Calculations with SevenNet-0 in SevenNet 0.13.0 are made, candidate by candidate, to find which of 13 crystals that contain magnesium reaches a maximum zone-centre phonon frequency without LO shift of 284.3 cm⁻¹ within 20.0 cm⁻¹.

Values of mean nearest-neighbour distance from earlier calculations are available for all candidates. They are given below.

| candidate | structure | mean nearest-neighbour distance (Å) |
|---|---|---|
| Mg5Se2S3 | Cm | 2.49 |
| MgZnCd2S4 | Pmmm | 2.66 |
| Ba3Mg2HgB3O9F3 | R3 | 1.77 |
| Mg2SiSnO6 | R3 | 1.90 |
| MgZnSn2O6 | R3 | 2.06 |
| MgZnSnO4 | Imma | 2.05 |
| Mg3SO2 | P-3m1 | 2.26 |
| CaMg2CdSe4 | Cm | 2.64 |
| MgNiCu | P3m1 | 2.55 |
| MgTiO3 | P4mm | 1.89 |
| SrMgCl4 | Cmc2_1 | 2.59 |
| MgZr3 | Pm-3n | 2.91 |
| MgAl2N2F2 | F-43m | 1.98 |

Earlier results for crystals that contain magnesium show that those with a larger mean nearest-neighbour distance mostly have a lower maximum zone-centre phonon frequency without LO shift. For crystals that contain magnesium, this is used to guide the choice.

Calculation of the first candidate, Ba3Mg2HgB3O9F3, yields 1265.7 cm⁻¹. As the last value lies above the target, MgZr3, with a larger mean nearest-neighbour distance of 2.91 Å, follows. It yields 220.6 cm⁻¹. As the last value lies below the target, MgZnCd2S4, with a smaller mean nearest-neighbour distance of 2.66 Å, follows. It yields 291.1 cm⁻¹. The crystal sought is thereby found, and no further candidates are examined.